Let me now determine at which biaxial strain in the (001) plane the mean nearest-neighbour distance of Al3Cu3Ru4 (C2/m) equals 2.520 Å to within 0.001 Å. I calculate it with r2SCAN, running VASP. Runs are possible at -1.5, 0, +1.5 and +3 %, and at no other settings.

To start, I take +3 % and get 2.528 Å.

The current result is too high. I use the fact that stretching a crystal usually moves its atoms apart, so +1.5 % is the natural next step. It gives 2.520 Å. That is within the tolerance, so I stop here.